I looked for a crystal among 9 single layers whose ionisation energy is 4.965 eV, allowing 0.060 eV either way, using LAK in VASP on one candidate at a time. I used structures relaxed with PBE+D3(BJ) as input for these calculations.

For reference, here is the band gap of every candidate from earlier calculations.

| candidate | band gap (eV) |
|---|---|
| MoSe2 | 1.7 |
| Sb2Te3 | 0.9 |
| MoS2 | 1.9 |
| HfS2 | 1.8 |
| GeSn2Se6 | 1.0 |
| BiSb3Te6 | 1.0 |
| HfSeS | 1.3 |
| PbI2 | 3.2 |
| WS2 | 2.1 |

Earlier results for single layers show that those with a larger band gap mostly have a higher ionisation energy. I use this to guide the choice. I start with HfS2, which gives 6.824 eV. To bring the value down I go to a smaller band gap: Sb2Te3 at 0.9 eV gives 4.788 eV. That is too low, so I take a crystal with a larger band gap: BiSb3Te6, with 1.0 eV. It gives 4.972 eV. The result is close enough to 4.965 eV, which makes this the crystal I was after.